## Finding the strain along [110] under uniaxial stress at which Fe5Co2NiPt2 (P4/mmm) attains a chosen transverse strain

At what strain along [110] under uniaxial stress does Fe5Co2NiPt2 (P4/mmm) reach a transverse strain of 0.8 %, within 0.1 %? I addressed this with a series of PBEsol calculations in VASP 6.6.1. Calculations can be carried out only at the following settings: -2, -1, +1 and +2 %.

The first run, at +2 %, gave −0.6 %.

It is known that a crystal that is stretched in one direction usually shrinks across it. As my value so far was too low, I moved to +1 %, where the calculation gave −0.3 %.

A straight line through the last two runs reaches the target at about −2.7 %. The nearest available setting is −2 %, which gave 0.8 %.

The result agrees with the target within the tolerance, and the search was complete after three runs.